This part of the data set records a search for the strain along [001] under uniaxial stress that brings the volume per atom of CsRbICl (P4mm) to 50.918 Å³, to within 0.030 Å³, using calculations with PBE in VASP. Because runs are possible only at -0.5, 0, +0.5 and +1 %, any setting outside this list lies beyond what the data set can address.

At 0 %, the starting point, the calculation yields 50.575 Å³. The value so far was too low, and since stretching a crystal usually gives it more volume, the search moved to +0.5 %, which gave 50.751 Å³. A linear estimate from the last two runs places the target near +0.97 %, so the next run is made at the nearest available setting, +1 %. It yields 50.927 Å³. This meets the target of 50.918 Å³ within the tolerance, and the search stopped after three runs in total.